Target: a minimum direct gap of 3.3 eV, give or take 0.2 eV. Candidates: 12 crystals that contain silicon. Method: PBE in VASP, one crystal per run. The geometries come from an earlier relaxation with PBEsol, not from the method used for the values. For each candidate we already have the mean atomic mass:

| candidate | mean atomic mass (u) |
|---|---|
| HfTiSiSnO8 (I-4m2) | 42 |
| TiSi3O8 (P3m1) | 22 |
| SiGeO4 (P2_1) | 27 |
| SnSiO4 (P-42_1m) | 35 |
| HfSiO4 (I4_1/amd) | 45 |
| Mg4Si2GeSnN8 (P1) | 29 |
| Si2Ge3Sn (I-4m2) | 65 |
| SiC (zinc blende) | 20 |
| Ba4AlGa3Si4H4 (P3m1) | 56 |
| Si3SnO8 (P3m1) | 28 |
| SiCO4 (P2) | 17 |
| Hf2SiGeO8 (P3m1) | 49 |

The choice is guided by earlier results for crystals that contain silicon, in which a higher mean atomic mass mostly meant a smaller minimum direct gap.

Starting with HfTiSiSnO8, we get a minimum direct gap of 2.8 eV. Too low, so we go to a lower mean atomic mass: Mg4Si2GeSnN8 (29 u), which gives 2.9 eV. The value falls short. A lower mean atomic mass should help, so SiGeO4, at 27 u. It gives 4.0 eV. Since that is too high, we pick a crystal with a higher mean atomic mass, namely Si3SnO8 at 28 u. It gives 3.2 eV. So this is the crystal we were looking for.